## How we picked a crystal by its minimum direct gap from crystals of two elements

The question was which of 13 crystals of two elements had a minimum direct gap of 5.560 eV, within 0.200 eV. We calculated the minimum direct gap one candidate at a time, with PBE+D4 in VASP. The geometries came from an earlier relaxation with PBE+D3(BJ).

The mean atomic mass of every candidate was already known and was listed as follows.

```
candidate        mean atomic mass (u)
P2Se3 (P2_1/c)                   59.8
BiBr3 (C2/m)                    112.2
H2O (P4_2nm)                      6.0
H2O (I4_1/amd)                    6.0
GaS (R-3m)                       50.9
CdI2 (P6_3mc)                   122.1
Sb2Se3 (Pnma)                    96.1
H2O (Cmc2_1)                      6.0
GaSe (P6_3/mmc)                  74.3
GaS (P-6m2)                      50.9
AlBr3 (C2/m)                     66.7
As2Se3 (P2_1/c)                  77.4
InS (P-6m2)                      73.4
```

We relied on a trend from earlier results for crystals of two elements: a higher mean atomic mass mostly came with a smaller minimum direct gap.

First up was GaS (R-3m). Its minimum direct gap was 1.426 eV.

The value was too low. Next came H2O (P4_2nm), a crystal with a lower mean atomic mass (6.0 u), and it gave 5.426 eV.

That matched 5.560 eV, which made this the crystal we had been after.